Screening single layers for a given electron affinity

Among 15 single layers, which has an electron affinity of 2.062 eV, within 0.090 eV? To find out, we calculated the electron affinity of one candidate at a time with LDA in SIESTA. The crystal structures used here had been relaxed beforehand with PBE+D3(BJ). Below, the candidates are listed together with their band gap from earlier calculations.

```
candidate     band gap (eV)
NbS2Cl2                 1.6
WMo2Se6                 1.6
Al2SeS                  2.0
CrBr2                   0.2
CaAsTe3                 0.7
ZrSe2                   0.4
Bi3SbTe3Se3             0.5
WMoS4                   1.8
ZrCl2                   1.0
Zr2TiSnN4Cl4            1.3
Bi5SbTe9                0.9
Bi3SbTe6                0.9
WSe2                    1.7
Hf4TiS10                0.5
As2O3                   4.1
```

Among single layers, a larger band gap mostly goes with a smaller electron affinity, according to earlier results. This guides which candidate to try next.

For the first candidate, Hf4TiS10, the calculation yields an electron affinity of 5.841 eV.

Since the result is too high, we moved to a larger band gap and calculated As2O3 (4.1 eV), obtaining 2.119 eV.

The search is complete: this is the crystal being looked for.